The goal is a band gap of 1.07 eV, within 0.20 eV, and the candidates are 9 crystals that contain zinc. Calculations with vdW-DF-cx in VASP 6.6.1 are done for one candidate at a time. Structural relaxation was done in advance with r2SCAN, and these calculations start from the relaxed structures.

The known mean atomic mass of all candidates is listed below.

| candidate | structure | mean atomic mass (u) |
|---|---|---|
| Zn4HgTe5 | I-4 | 110.0 |
| ZnBeS2 | I-42d | 34.6 |
| ZnCd2C3N6 | C2/m | 34.2 |
| Zn2TeSe | I-42d | 84.3 |
| Mg3ZnF8 | Immm | 24.2 |
| CdZnS2 | I-42d | 60.5 |
| Zn2AlAgTe4 | I-42m | 97.0 |
| MgZnF4 | I4_1md | 27.6 |
| ZnRu2Ge | P4/mmm | 85.0 |

Since earlier results for crystals that contain zinc mostly pair a higher mean atomic mass with a smaller band gap, the mean atomic mass of each candidate serves as a guide to its band gap. The first candidate is ZnBeS2, and its band gap comes out at 3.11 eV. This is too high, so the next candidate has a higher mean atomic mass: CdZnS2, whose mean atomic mass is 60.5 u. It gives 1.41 eV. The result is above the target. We therefore move to a crystal with a higher mean atomic mass, namely Zn2TeSe (84.3 u), which gives 1.09 eV. The result lies within the tolerance, which makes this the crystal the search set out to find.